The question is which of the 10 crystals of space group I4/mcm reaches a maximum zone-centre phonon frequency without LO shift of 213.0 cm⁻¹ within 20.0 cm⁻¹. Each candidate gets its own calculation with PET-OMAD-S in UPET. The candidates and their volumes per atom from earlier calculations are listed in the table.

| candidate | volume per atom (Å³) |
|---|---|
| BaTe2 | 37.3 |
| Sc2Ir | 19.5 |
| InTe | 30.6 |
| ZnPbS2 | 20.2 |
| Zr2Fe | 17.9 |
| KAuF4 | 17.2 |
| InSe | 26.4 |
| SrB2C2 | 11.6 |
| InS | 24.0 |
| Ni2B | 8.5 |

For crystals of space group I4/mcm, earlier results link volume per atom and maximum zone-centre phonon frequency without LO shift. A larger volume per atom usually comes with a lower maximum zone-centre phonon frequency without LO shift. The next candidate is chosen on this basis.

1. The search starts with Sc2Ir. The result is 237.4 cm⁻¹.
2. This is above the target. A candidate with a larger volume per atom is needed, and ZnPbS2 (20.2 Å³) is chosen. It gives 313.6 cm⁻¹.
3. The result for ZnPbS2 moved away from the target, against the rule of thumb. So the volume per atom is not all that counts. The search goes on. Since the last value exceeds the target, a candidate with a larger volume per atom is chosen. InS (24.0 Å³) gives 330.4 cm⁻¹.
4. Against the rule of thumb, InS moved the result further from the target. The volume per atom alone does not settle it. The search continues. Being too high, this result points to a crystal with a larger volume per atom. The choice falls on InSe (26.4 Å³), which yields 229.8 cm⁻¹.

Its value meets the target of 213.0 cm⁻¹. This is the crystal that was looked for.